### Looking through crystals of four elements for a suitable elastic constant C12

Using Quantum ESPRESSO with PBE+D3(BJ), the elastic constant C12 is calculated for one candidate at a time, to find which of 9 crystals of four elements has a value of 20.04 GPa, within 5.00 GPa.

The table below lists the mean nearest-neighbour distance of each candidate, taken from earlier calculations.

| candidate | structure | mean nearest-neighbour distance (Å) |
|---|---|---|
| Ca2H2BrCl | P4mm | 2.501 |
| InBAsN | P-6m2 | 2.011 |
| GaBAsN | P-6m2 | 1.902 |
| AlBSbN | P-6m2 | 2.004 |
| Sb2TeSeS | R3m | 2.872 |
| BiSbI3Cl3 | P3 | 2.836 |
| Sb2Te2ICl | P3m1 | 2.990 |
| InSbI3Cl3 | P3 | 2.718 |
| AlBPN | R3m | 1.764 |

Among crystals of four elements, the elastic constant C12 has mostly been found to decrease as the mean nearest-neighbour distance becomes larger in earlier results, so this helped decide which candidate to try next.

InBAsN is calculated first, with a result of 152.90 GPa. The value is too high. The next choice is therefore Sb2Te2ICl, which has a larger mean nearest-neighbour distance of 2.990 Å, and its result is 18.86 GPa. This is within the tolerance of the target, so this crystal is the one that was looked for.